Among 15 crystals that contain phosphorus, which reaches a formation energy of -0.20 eV/atom to within 0.04 eV/atom? Calculations with SevenNet at the SevenNet-0 level, one crystal at a time, decide it. From earlier calculations, the candidates have the following volumes per atom:

```
candidate     structure  volume per atom (Å³)
Ti5SnP6            C2/m                  16.4
AlGa3InP5          Imm2                  21.8
Lu2Ga2SbAsP2       Pmm2                  27.8
In6AsP5           P-4m2                  26.9
Al4SbAsP2         P-42m                  23.3
Ge3P2N2              Pm                  16.6
La2Pd4As3P         Amm2                  19.5
Li4Zn4AsP3        P-43m                  16.3
In6PN5               Cm                  17.6
AlIn2P3            P3m1                  24.4
AlIn2Sb2P            Cm                  30.9
Ta5P6          P6_3/mcm                  16.8
In6BiSbAs2P2         C2                  31.1
TaWMoP3            P3m1                  15.0
Ca2PH3O6          P-62m                  10.8
```

Following earlier results for crystals that contain phosphorus, in which a larger volume per atom mostly came with a higher formation energy, the choice is made accordingly. Starting with TaWMoP3, the formation energy comes out as -0.66 eV/atom. Below the target, hence La2Pd4As3P next, whose volume per atom of 19.5 Å³ is larger. Result: -0.95 eV/atom. Contrary to the rule of thumb, La2Pd4As3P moved the result away from the target. The volume per atom alone does not decide, and the search continues. Since the value is too low, we pick Lu2Ga2SbAsP2 with its larger volume per atom (27.8 Å³) and obtain -0.51 eV/atom. Since the value is too low, we pick In6BiSbAs2P2 with its larger volume per atom (31.1 Å³) and obtain -0.13 eV/atom. The last two results, joined by a straight line, suggest a volume per atom of roughly 30.5 Å³. The remaining candidate nearest to it, AlIn2Sb2P at 30.9 Å³, yields -0.18 eV/atom. This lies close enough to the target of -0.20 eV/atom, which makes this crystal the answer.